Calculations with UPET 0.3.1, using PET-OMAD-S, are performed candidate by candidate in order to find which of 9 crystals with the cubic Laves structure has a shear modulus of 34.66 GPa, within 2.00 GPa. For each candidate the volume per atom has been computed before, and the results are set out here.

\begin{tabular}{lr}
\hline
candidate & volume per atom (Å³) \\
\hline
NaPt2 & 17.424 \\
NaBi2 & 33.131 \\
LuNi2 & 14.181 \\
KBi2 & 35.055 \\
CsSb2 & 32.825 \\
RbBi2 & 35.899 \\
CsBi2 & 37.059 \\
CaPd2 & 18.335 \\
SrPd2 & 19.590 \\
\hline
\end{tabular}

Among crystals with the cubic Laves structure, a larger volume per atom has generally gone together with a lower shear modulus in earlier results. The search makes use of this.

1. The first candidate is CsBi2, whose shear modulus comes out at 13.80 GPa.
2. The next candidate, CsSb2, has a smaller volume per atom, namely 32.825 Å³, since the last result was too low. Its value is 20.12 GPa.
3. The value lies below the target, and SrPd2, whose volume per atom of 19.590 Å³ is smaller, is tried next. The result is 35.16 GPa.

This crystal therefore meets the requirement, and the search is complete.